TaCuAg2Te4 (P-42m): vary pressure until the minimum direct gap is 2.231 eV (tolerance 0.010 eV). Calculated with HSE06 using VASP. Runs are available only at 0, 1.5, 3 and 6 GPa.

Start at 0 GPa. Result: 2.302 eV. Result of the first run is above the target. That run already sat at the limit of the range, so the search can only move one way. 3 GPa gives 2.228 eV. This is within the tolerance around the target of 2.231 eV, so the search ends here after two runs. Interpolated setting for exactly 2.231 eV: about 2.88 GPa.